We want the net spin moment per atom of Ti2FeS4 (spinel) to come to 0.068 μB, within 0.009 μB, by changing the pressure. Calculations with r2SCAN in VASP 6.6.1 show when it does. The crystal structures were relaxed beforehand with another method, PBEsol. Keep in mind that runs can be done at 0, 2, 4 and 6 GPa and nowhere in between.

We start at 6 GPa and get 0.019 μB. The first result, taken at an end of the range, was too low. That leaves settings on one side only, so we go on with 2 GPa, which yields 0.094 μB.

Draw a straight line through the last two results: it hits the target near 3.4 GPa. The nearest setting we can use is 4 GPa, and it gives 0.050 μB. Neither 2 GPa nor 4 GPa lands within the tolerance, although their results lie on either side of 0.068 μB. Of the two, 4 GPa comes closest, with 0.050 μB. Linear interpolation suggests the target would be met at about 3.2 GPa.